The task is to find a volume per atom of 20.24 Å³, within 0.30 Å³, among 10 crystals of space group I4mm that contain tin. Candidates are calculated one at a time using MACE-MPA-0 in MACE 0.3.16. The table below lists the mean atomic mass of each candidate, which is already known:

| candidate | mean atomic mass (u) |
|---|---|
| Ba3HfSnO7 | 68 |
| Cu2AgAuSn2 | 112 |
| BaCuSnO4 | 55 |
| InCu2Au2Sn | 126 |
| Sr3HfSnO7 | 56 |
| Ir5Sn7 | 149 |
| LaInRh2Sn | 116 |
| HfSnPb3O7 | 86 |
| Ca3HfSnO7 | 44 |
| HfTiSn2Pb4O12 | 74 |

Earlier results for crystals of space group I4mm that contain tin show that those with a higher mean atomic mass mostly have a larger volume per atom. This guides the choice of candidates. We begin with HfSnPb3O7, which gives 15.34 Å³. The value is short of the target, so we pick Ir5Sn7, whose mean atomic mass is higher at 149 u. The calculation gives 20.30 Å³. This is within the tolerance, so this crystal is the one sought.